Determination of the strain along [0001] under uniaxial stress that gives Cd6TeSe5 (R3) the required volume per atom

This section describes a search for the strain along [0001] under uniaxial stress that brings the volume per atom of Cd6TeSe5 (R3) to 29.295 Å³, within 0.020 Å³. All runs use PBEsol in VASP. Calculations are available only at the following settings: 0, +1, +2 and +3 %.

The search begins at +2 %, where the result is 29.393 Å³. With the value too high, the relation that stretching a crystal usually gives it more volume determines the side on which to continue. The run at 0 % returns 29.172 Å³. On a linear estimate from the last two runs, the target lies near +1.1 %. The closest setting available is +1 %, and the result there is 29.283 Å³. This result is within the tolerance, and the search ends after three runs.